Which pressure brings the volume per atom of Ni3Pd (Fm-3m) to 11.469 Å³, give or take 0.030 Å³? Runs with PBEsol in VASP settle it. The available runs cover 0, 3, 6 and 12 GPa and nothing in between.

Starting from 0 GPa, the calculation gives 11.618 Å³. It is known that pressure lowers the volume per atom. With the current value too high, the search moves to 3 GPa and obtains 11.454 Å³.

With the target reached within the tolerance, no further runs are needed. In total the search took two runs. Between the runs, interpolation puts the exact value of 11.469 Å³ at about 2.73 GPa.